### Finding a crystal with a chosen minimum direct gap among films that contain selenium

I want to find, among 13 films that contain selenium, one with a minimum direct gap of 2.264 eV, within 0.090 eV. I compute the candidates one after another with PBE in VASP.

For each candidate the mean nearest-neighbour distance is available from earlier calculations and is listed here.

```
candidate         crystal structure                     film  mean nearest-neighbour distance (Å)
MgZnSeS(11-20)                 P3m1                    8.1 Å                                2.385
LiSbSe2(010)                     Cm                   11.4 Å                                2.607
ZnCdTeSe(11-20)                P3m1                    4.4 Å                                2.509
AgSbTeSe(11-20)                P3m1                    8.5 Å                                2.710
MgHg2SeS2(11-20)               P3m1                    8.5 Å                                2.491
Cd5SeS4(11-20)                  R3m                    6.3 Å                                2.524
Mg3Se2S(11-20)                 P3m1                    8.3 Å                                2.470
BeSe(11-20)                       –  11 Å, Se at the surface                                2.195
InAgSe2(110)                  I-42d                    8.8 Å                                2.591
In2Sb2Te5Se(010)                 Cm                    8.5 Å                                2.772
PbSe(001)                 rock salt                   15.5 Å                                2.978
Sn2Sb2Se5(010)                   Cm                    8.9 Å                                2.748
Zn5TeSe2S2(100)               I-4m2                    4.0 Å                                2.357
```

Among films that contain selenium, a larger mean nearest-neighbour distance has mostly gone with a smaller minimum direct gap in earlier results. I let this guide my choice.

I start with MgZnSeS(11-20). Its minimum direct gap comes out as 2.591 eV.

With the result above the target, I go to a larger mean nearest-neighbour distance and calculate Mg3Se2S(11-20) (2.470 Å). It gives 2.871 eV.

With Mg3Se2S(11-20), the value moved away from the target. This shows that the mean nearest-neighbour distance is not the only thing that counts. I continue. With the result above the target, I go to a larger mean nearest-neighbour distance and calculate LiSbSe2(010) (2.607 Å). It gives 0.649 eV.

Drawing a straight line through the last two results gives a mean nearest-neighbour distance of about 2.507 Å for the target. Of those left, ZnCdTeSe(11-20) is closest, at 2.509 Å. The result is 2.323 eV.

With this crystal the target is met, and I end the search after four runs.